Selecting from crystals of three elements by effective electron mass

We search 9 crystals of three elements for one with an effective electron mass of 0.127 mₑ to within 0.030 mₑ. Candidates are calculated one after another using v2-sregTM in VASP. All structures used here were relaxed beforehand with HSE06. As a starting point, the table below gives the band gap of each candidate, taken from earlier calculations.

```
candidate	structure	band gap (eV)
CaCu2Te2	P-3m1	1.18
CaCu2Se2	P-3m1	0.90
TiSiO4	F-43m	4.38
CaCu2S2	P-3m1	1.27
Y2C3N6	C2/m	2.45
Ga2In3P5	I-4m2	1.17
CaSi2O5	C2/c	5.20
CaPb2O5	C2/c	0.64
CaSn2O5	C2/c	1.91
```

Among crystals of three elements, a larger band gap has mostly gone together with a larger effective electron mass in earlier results, and the choice of candidates is guided by this.

For CaSn2O5, the first candidate, the effective electron mass comes out as 0.302 mₑ.

With the result above the target, we continue with CaCu2S2, whose band gap is smaller at 1.27 eV. It gives 0.203 mₑ.

The last two results define a straight line that reaches the target at a band gap of about 0.78 eV. The nearest candidate still available is CaCu2Se2, with 0.90 eV, and its result is 0.132 mₑ.

This crystal matches the target of 0.127 mₑ within the tolerance and is the one that was looked for.